### Identifying a crystal with a specified effective electron mass among crystals that contain gallium

Which of 10 crystals that contain gallium has an effective electron mass of 0.13 mₑ, within 0.02 mₑ? Candidates are calculated one at a time with PBEsol in CP2K 2026.2.

The table below lists the band gap of each candidate, taken from earlier calculations.

| candidate | structure | band gap (eV) |
|---|---|---|
| Sc2Al2GaInN6 | Cm | 2.264 |
| ScGaN2 | R-3m | 1.406 |
| Lu2GaInO6 | P-6m2 | 1.830 |
| ScGaCu2O4 | P-3m1 | 0.719 |
| Al3Ga2InSb6 | Cm | 0.406 |
| AlGa4Sb5 | I-4 | 0.327 |
| Al3GaO6 | Cm | 3.588 |
| GaInP2 | P3m1 | 0.562 |
| GaAlN2 | C2 | 2.151 |
| Ba2ScGaO4F2 | I4/mmm | 3.132 |

For crystals that contain gallium, earlier results indicate that the effective electron mass is mostly larger when the band gap is larger. This rule guided the next choice.

For the first candidate, Al3Ga2InSb6, the result is 0.03 mₑ.

Since the value is too low, the next candidate should have a larger band gap. ScGaCu2O4 (0.719 eV) is chosen and gives 0.46 mₑ.

A straight line through the last two results puts the target at a band gap of about 0.479 eV. Of the crystals left, GaInP2 comes nearest, at 0.562 eV, and gives 0.07 mₑ.

Based on the results and the rule used to guide the search, the crystal sought should have a band gap between 0.562 eV and 0.719 eV. None of the remaining candidates falls within these limits, so the search was stopped. The nearest value came from GaInP2 (0.07 mₑ).